Finding the pressure that gives Bi4Te4SeS (C2/m) a desired lattice parameter a

We want to find the pressure at which Bi4Te4SeS (C2/m) has a lattice parameter a of 19.30 Å, to within 0.05 Å, using LDA calculations in SIESTA 5.4.2. Calculations are available only at the following settings: 0, 2, 4, 6 and 8 GPa.

The search opens with a run at 0 GPa, which gives 19.72 Å. With the result too high, we can rely on a simple physical fact: pressure usually shortens the lattice parameters. The setting that this suggests next is 4 GPa, and it gives 19.08 Å. Drawing a straight line through the two most recent results, the target lies at roughly 2.6 GPa. At the nearest setting, 2 GPa, the result is 19.32 Å. Since this agrees with 19.30 Å within the tolerance, the search is complete after three runs.